Out of 10 crystals that contain nitrogen we seek one whose transverse speed of sound is 5.20 km/s to within 0.05 km/s, computing the transverse speed of sound for one candidate at a time with PET-MAD-S 1.6 in UPET 0.3.1.

Known values of the mean atomic mass for the candidates are as follows.

| candidate | structure | mean atomic mass (u) |
|---|---|---|
| AlWN2 | P3m1 | 59.7 |
| ZrWMo4N6 | P3m1 | 61.9 |
| ZrNb3N4 | R-3m | 53.2 |
| Y2Sc3N5 | Immm | 38.3 |
| HfTi2CN2 | Imm2 | 52.4 |
| Y6ScInN8 | C2/m | 50.3 |
| Y3Sc2InN6 | P3m1 | 46.3 |
| HfTiN2 | P-6m2 | 63.6 |
| HfTiTa2N4 | Pmm2 | 80.5 |
| Sc2GaN3 | P4/mmm | 33.6 |

In earlier results for crystals that contain nitrogen, those with a higher mean atomic mass mostly had a lower transverse speed of sound. This trend is used to decide which candidate to try next.

1. We start with Y3Sc2InN6. Its transverse speed of sound comes out as 4.42 km/s.
2. Because the last result falls short of the target, Sc2GaN3 is taken next for its lower mean atomic mass of 33.6 u. Its result is 5.42 km/s.
3. A straight line through the last two results puts the target at a mean atomic mass of about 36.4 u. Of the remaining candidates, Y2Sc3N5 comes nearest (38.3 u), and it gives 5.23 km/s.

This value satisfies the tolerance, and the search among the crystals stops with this one.